For ZrTi3Si2Ge2 (Pmm2), the pressure is sought at which the lattice parameter c comes to 4.53 Å, with a tolerance of 0.02 Å. The runs are PBE calculations performed in VASP 6.6.1. Only the settings 0, 4, 8, 12 and 16 GPa are accessible to the calculations.

The initial run is made at 0 GPa and yields 4.66 Å. The current value is too high. It is known that pressure usually shortens the lattice parameters. The search therefore moves to 4 GPa, which yields 4.52 Å. The target, 4.53 Å, is thus reached within the tolerance after two runs.